Search over biaxial strain in the (001) plane for a target band gap of Si3GeO8 (Pmmm)

Which biaxial strain in the (001) plane gives Si3GeO8 (Pmmm) a band gap of 5.32 eV within 0.03 eV? Calculations with HSE06@PBE in GPAW 26.7.0 answer this. The crystal structures had been relaxed with PBEsol before these calculations. Only 0, +0.8, +1.6 and +2.4 % can be used as settings for the runs.

We start at +1.6 % and obtain 5.54 eV.
The value is above the target. To see the direction of change, the next run is at 0 %, which gives 5.98 eV.
A straight line through the two latest results crosses the target at roughly +2.40 %. With +2.4 % as the nearest available setting, the run gives 5.31 eV.
That matches the target of 5.32 eV within the tolerance, and the search stops here.